The aim was to find the biaxial strain in the (001) plane for which the density of Al6PN5 (Cm) equals 3.043 g/cm³ to within 0.008 g/cm³. To this end, PBE calculations were run with VASP. Runs are available at -3, -2, -1 and 0 % only.

A first calculation was made at 0 %, yielding 3.023 g/cm³. A value that is too low has been obtained up to this point. Since stretching a crystal usually lowers its density, the setting −2 % is selected next, and the result is 3.102 g/cm³. Since the target is bracketed by the runs at −2 % and 0 %, −1 % was chosen as an intermediate setting. It yielded 3.061 g/cm³. The target of 3.043 g/cm³ is bracketed by the results for −1 % and 0 %, two neighbouring settings, yet it is not met within the tolerance by either. Of the two, −1 % comes closest, with 3.061 g/cm³. If a straight line is drawn between the results, the target is reached at about −0.5 %.